Adjusting biaxial strain in the (001) plane to reach a set density for ZrHfGe2O8 (I-4)

Aim: find the biaxial strain in the (001) plane at which ZrHfGe2O8 (I-4) has a density of 7.05 g/cm³, within 0.01 g/cm³. Calculations with PBE in VASP. Runs can be set up at -0.8, 0, +0.8 and +1.6 %. Intermediate settings are not possible.

First run at +1.6 %: 6.93 g/cm³. With the value too low, 0 % is taken next, since stretching a crystal usually lowers its density. Obtained: 7.05 g/cm³. The target was 7.05 g/cm³, and this result is within tolerance. Done.